At which pressure does the density of HfSn3O8 (P-42m) reach 8.208 g/cm³, within 0.010 g/cm³? Calculations with PBEsol in the unnamed code answer this. Runs are possible only at 0, 2, 4 and 6 GPa.

First run: 0 GPa. Result: 8.119 g/cm³. So far the value is too low. Since pressure raises the density, we move to 2 GPa. The result is 8.212 g/cm³. This meets the target 8.208 g/cm³. No further runs are needed. To hit 8.208 g/cm³ exactly, interpolation suggests a setting of about 1.91 GPa.